The task is to find the share of Sn replaced by Zr at which SnO2 (rutile) has a lattice parameter a of 4.7855 Å, within 0.0050 Å, using rigid-ion Morse calculations in LAMMPS. Runs are possible at 0, 25, 50, 75 and 100 %, and at no other settings.

A first calculation is made at 75 %. It returns 4.8400 Å. Too high, then. To learn which way the value moves, a second calculation at 100 % follows, and it yields 4.8631 Å.

A linear estimate puts the target at about 16 %. With 25 % as the closest available setting, the calculation returns 4.7886 Å. That meets the target within the tolerance, so no further runs are needed.